Among 10 films with (110) faces, a crystal with an ionisation energy of 4.101 eV, within 0.040 eV, is sought. Calculations with PBEsol in GPAW 26.7.0 are carried out for one candidate after another. Prior to these calculations, all structures were relaxed with r2SCAN. Earlier calculations provide the band gap of every candidate. The values are shown below.

```
candidate,crystal structure,film,band gap (eV)
GaAs(110),zinc blende,14.3 Å,0.8
LiSi2N3(110),Cmc2_1,4.6 Å,3.3
Ba2YNbO6(110),Fm-3m,12.0 Å,2.6
CaC2(110),I4/mmm,16.2 Å,1.3
TiRuTe(110),half-Heusler,8.6 Å,0.3
NaLuSeS(110),I4_1md,11.9 Å,2.1
LiCl(110),rock salt,3.6 Å,5.7
MgPb2Te2Se(110),I4mm,6.3 Å,0.7
MgTe(110),rock salt,12.5 Å,0.5
ZrSeS(110),Imma,10.7 Å,0.6
```

Earlier results for films with (110) faces show that those with a larger band gap mostly have a higher ionisation energy. This was used to guide the choice of candidates.

The first candidate is MgTe(110), and its ionisation energy comes out as 4.871 eV.

Since the value is too high, a candidate with a smaller band gap is chosen. TiRuTe(110) (0.3 eV) gives 4.128 eV.

The target of 4.101 eV is matched within the tolerance by this crystal, and the search was closed after two runs.